For Bi (Pm-3m), we seek the pressure at which the volume per atom comes to 33.74 Å³ within 0.10 Å³, using PET-MAD-S 1.6 calculations in UPET. Calculations are available only at 0, 1, 2 and 3 GPa, so the answer must be chosen from these settings.

A first calculation at 2 GPa yields 33.10 Å³.

It is known that pressure lowers the volume per atom. The present value is too low, so the search moves to 1 GPa and obtains 33.75 Å³.

With this result inside the tolerance, the search stops.